**Locating a target value of density among crystals that contain cobalt**

This section describes a search among 16 crystals that contain cobalt for a density of 9.6 g/cm³ (tolerance 0.4 g/cm³). Candidates were calculated sequentially with PBEsol in VASP. The following table gives the known mean atomic mass for every candidate.

| candidate | structure | mean atomic mass (u) |
|---|---|---|
| Fe7CoPt8 | Cmmm | 126 |
| CoCuSn | P6_3/mmc | 80 |
| GaCo3Cu4 | P3m1 | 63 |
| Co4BC | Fdd2 | 43 |
| TiTaNb2Co8 | R3m | 74 |
| TaCo2Ru2W | Imm2 | 114 |
| CoNi3Pt8 | Pm-3m | 150 |
| TaCo6Mo | P-6m2 | 79 |
| Li3VCo2O6 | C2/m | 24 |
| CoNiSiGe | P2_1 | 55 |
| CaZrCo4Si4 | C2/m | 48 |
| NbCo2Cu | P3m1 | 69 |
| Co3NiSi2 | Amm2 | 49 |
| Co3Ni2 | C2/m | 59 |
| CrFeCo3Cu3 | P-4m2 | 59 |
| CoAg3 | Cmmm | 96 |

For crystals that contain cobalt, earlier calculations indicate that the density is mostly higher where the mean atomic mass is higher. This relation informed the order in which candidates were examined.

For TaCo6Mo, taken first, the result is 11.6 g/cm³.

Being above the target, this result points to a lower mean atomic mass. Co3Ni2, with 59 u, was therefore calculated next and gives 9.4 g/cm³.

This crystal is therefore the one sought, and the search ends here.